Search over pressure for a target lattice parameter a in AlP (wurtzite)

Using VASP 6.6.1 with rSCAN, we locate the pressure at which AlP (wurtzite) reaches a lattice parameter a of 3.8076 Å to within 0.0050 Å. The available settings are limited to 0, 2, 4 and 8 GPa.

Our starting point is 2 GPa, with a result of 3.8315 Å. We know that pressure usually shortens the lattice parameters. As the present value is too high, the search continues with 4 GPa and obtains 3.8064 Å. This satisfies the tolerance, and the search concludes. We interpolate between the calculated points and find that exactly 3.8076 Å lies near 3.90 GPa.